mBJ calculations with VASP locate the biaxial strain in the (001) plane giving KLaSn2O6 (P4/mmm) a band gap of 2.44 eV (tolerance 0.02 eV). Geometries come from an earlier relaxation with r2SCAN. Calculations are available only at 0, +0.8, +1.6 and +2.4 %.

The first run, at +0.8 %, gives 2.72 eV. The result lies above the target. To find the direction, we calculate at +1.6 % and obtain 2.58 eV. Linear estimation puts the target at about +2.40 %. The nearest setting available is +2.4 %, giving 2.45 eV. This is within tolerance of the target, and no further runs are needed.

The complete sequence of runs is given in the following table.

```
strain (%)  band gap (eV)
0.8                  2.72
1.6                  2.58
2.4                  2.45
```